The question was at which strain along [11-20] under uniaxial stress Zr2TiAl (R-3m) would have a uniaxial stress of -0.3 GPa, to within 0.1 GPa. Calculations with EAM in LAMMPS 22 Jul 2025 were used to answer it. We were able to run the calculations at -1.6, -0.8, +0.8 and +1.6 % and at no other settings.

The first run, at +1.6 %, gave 0.9 GPa. At this point the value was too high. From physics, more stretching needs more tensile stress. Following this, -0.8 % was run next and gave -0.3 GPa. This was within the tolerance of the target, so the search ended.